The target is a strain normal to the plane of -0.47 % for Si (diamond), with an accepted deviation of 0.09 %. The required biaxial strain in the (111) plane is found from a series of SCC-DFTB calculations in DFTB+ 25.1. Only the settings -2, -1, +1 and +2 % are available for runs.

The initial setting is -2 %, for which the calculation gives 0.98 %.

The value obtained so far is too high. Since a crystal that is stretched in a plane usually gets thinner across it, the next run is made with +1 %, which gives -0.46 %. This result is accepted as within the tolerance, and the search is concluded.